Sought is the biaxial strain in the (0001) plane at which Si7Ge (R3) has a volume per atom of 18.120 Å³ (within 0.020 Å³). Calculations with PBEsol in GPAW are used for this. No settings other than -1.5, -1, -0.5 and 0 % are accessible for the runs.

A starting run at 0 % yields 18.368 Å³. Because stretching a crystal usually gives it more volume, a value that is too high indicates on which side the next setting should lie. The setting -1 % was taken and yielded 18.111 Å³.

This result is accepted, as it falls within the tolerance of the target. The search required two runs. By interpolation between runs, the exact value of 18.120 Å³ corresponds to about -0.965 %.